Which strain along [0001] under uniaxial stress brings the minimum direct gap of InAlN2 (P3m1) to 1.23 eV, within 0.01 eV? Calculations with PBEsol, carried out in VASP 6.6.1, settle this. Calculations can be run only at the settings -4.5, -3, -1.5 and 0 %.

The search starts at 0 %, where the value is 0.93 eV. With the first run at the edge of the range and its value too low, one side of the range is closed. The next run is at -3 %. Its value is 1.15 eV.

The last two runs define a straight line. It meets the target at roughly -4.1 %, so the next run is at -4.5 %. The value is 1.23 eV. The result falls within the tolerance around the target. The search is complete after three runs.